## Selecting one of the crystals of space group P31m that contain nitrogen by its lattice parameter c

This experiment searches 13 crystals of space group P31m that contain nitrogen for a lattice parameter c of 6.04 Å, allowing 0.05 Å either way. Each candidate is calculated separately with SevenNet-l3i5, using SevenNet.

As a guide, the mean atomic mass of each candidate, already known, is listed in the following table.

```
candidate     mean atomic mass (u)
AlIn5N6                       57.1
AlGa3In2N6                    45.8
Al2Ga3InN6                    38.5
Zr3Hf2NbC3N3                  66.8
AlB5N6                        13.8
In6AsN5                       69.5
Al6AsN5                       25.6
Sc6AsN5                       34.6
AlGa5N6                       38.3
Sc3AlIn2N6                    39.6
Al5GaN6                       24.1
Zr3HfNb2C3N3                  59.7
Sc5AlN6                       28.0
```

In earlier results for crystals of space group P31m that contain nitrogen, those with a higher mean atomic mass mostly also had a larger lattice parameter c. This trend is used to decide which candidate to try next.

AlB5N6 is calculated first, and its lattice parameter c is 4.32 Å.

The value is too low. We move to a higher mean atomic mass and take In6AsN5 (69.5 u), which gives 6.01 Å.

That is within the tolerance, so this is the crystal the search was meant to find.